Finding the biaxial strain in the (001) plane that gives In2Cu2SeS3 (C2) a desired mean nearest-neighbour distance

We want to find the biaxial strain in the (001) plane at which In2Cu2SeS3 (C2) has a mean nearest-neighbour distance of 2.354 Å, to within 0.001 Å, using PBE+D3 calculations in GPAW 26.7.0. Calculations are available only at the following settings: -1.5, -1, -0.5 and 0 %.

At 0 %, the first run gives 2.365 Å. The value so far is too high. Since stretching a crystal usually moves its atoms apart, the next setting to try is −1 %, which gives 2.357 Å. Drawing a straight line through the two most recent results, the target lies at roughly −1.38 %. At the nearest setting, −1.5 %, the result is 2.354 Å. This is within the tolerance, so the search ends here after three runs.